### Selecting among crystals that contain yttrium by transverse speed of sound

We screened 10 crystals that contain yttrium for a transverse speed of sound of 2.48 km/s, within 0.08 km/s, by calculating one candidate at a time with MACE-MPA-0 in MACE.

The volume per atom of each candidate, known from earlier calculations, is listed below.

```
candidate            volume per atom (Å³)
YGa3 (Cu3Au type)                  19.649
YIn4N5 (C2/m)                      13.398
KYHf2O6 (P4/mmm)                   13.705
YSc3In2N6 (Pmmm)                   12.553
LuYHg6 (R-3m)                      23.377
Y2Sc2AlInAs6 (P2/m)                22.402
Y3Sc2InN6 (C2/m)                   13.416
Y2TaNbO8 (P2)                      12.718
LaY3Ta2Nb2O16 (C2)                 13.101
YAlInN3 (P3m1)                     12.091
```

The selection relied on a trend observed earlier for crystals that contain yttrium: where the volume per atom was larger, the transverse speed of sound was mostly lower.

The first candidate was YIn4N5, with a calculated transverse speed of sound of 3.33 km/s. To lower the result, we selected YGa3, whose volume per atom of 19.649 Å³ was larger, and obtained 2.54 km/s. The result met the target of 2.48 km/s within the tolerance, and this crystal was taken as the one sought.